# Determination of the thickness of a film with (010) faces that yields a target band gap in MgSiN2 (Pna2_1)

For MgSiN2 (Pna2_1), the thickness of a film with (010) faces is sought that yields a band gap of 3.01 eV, with a tolerance of 0.02 eV. Answers are obtained from PBE calculations carried out with Quantum ESPRESSO 7.5. Runs could be performed exclusively at 6.5, 9.7, 13 and 16.2 Å, and no intermediate settings were considered.

At 13 Å, the first result is 2.96 eV. The value lies below the target. To establish the direction of change, a second run at 16.2 Å is made, giving 3.01 eV. With this result inside the tolerance, the search is complete after two runs in total.